Matching a chosen minimum direct gap among crystals of space group C2/m: a worked exercise

Problem: which of 10 crystals of space group C2/m has a minimum direct gap of 8.07 eV, within 0.20 eV? We calculate the minimum direct gap one candidate at a time, with GLLB-SC in GPAW 26.7.0. The geometries used here come from an earlier relaxation with PBE.

The following table lists the mean atomic mass of each candidate, which is known beforehand.

```
candidate   mean atomic mass (u)
ZrSi3O8                       25
Li2AlGaO4                     22
Sc2InN3                       41
Zr3SiO8                       36
Al2O3                         20
AlIn2Cu3O6                    45
Hf3SiO8                       58
TaVO5                         45
Ti3SiO8                       25
Mg3Zn2O5                      28
```

Earlier results give us a guide for crystals of space group C2/m. In them, the mean atomic mass and the minimum direct gap mostly move in opposite directions. So a higher mean atomic mass points to a smaller minimum direct gap.

We start with ZrSi3O8. The calculation gives 6.05 eV.

That value is too low. A lower mean atomic mass should help, so we try Al2O3 (20 u). The result is 8.02 eV.

That is close enough to 8.07 eV. This crystal is our answer.